We look among 10 crystals that contain tantalum for one with a maximum zone-centre phonon frequency without LO shift of 444.9 cm⁻¹, within 20.0 cm⁻¹. The candidates are calculated one after the other with MACE-MPA-0, using MACE 0.3.16. For each candidate, the mean nearest-neighbour distance is already known from previous calculations. These values are collected below.

```
candidate	structure	mean nearest-neighbour distance (Å)
Zr2TiTaO8	C2/m	2.0254
HfTa2C3	Immm	2.2477
TaSi7C8	R3m	1.9165
LuScTa2O8	P2	1.9738
NaTaO3	R3c	2.0560
Ba2TaBiS6	Fm-3m	2.7096
CsLiTa2O6	R3m	2.0309
Ta2V2CN3	C2/m	2.0560
TaCoRe	P3m1	2.6699
TaAlCu	Imma	2.5885
```

For crystals that contain tantalum, previous results indicate that the maximum zone-centre phonon frequency without LO shift is mostly lower where the mean nearest-neighbour distance is larger. The search makes use of this when choosing the next crystal.

For the first candidate, NaTaO3, the maximum zone-centre phonon frequency without LO shift comes out at 928.5 cm⁻¹. The result is above the target. We therefore move to a larger mean nearest-neighbour distance and take TaCoRe (2.6699 Å), which gives 160.9 cm⁻¹. The result is below the target. We therefore move to a smaller mean nearest-neighbour distance and take HfTa2C3 (2.2477 Å), which gives 659.1 cm⁻¹. Since the value exceeds the target, the next candidate should have a larger mean nearest-neighbour distance. This is TaAlCu, at 2.5885 Å, which yields 438.2 cm⁻¹. Since this agrees with 444.9 cm⁻¹, the crystal sought has been found, after four runs.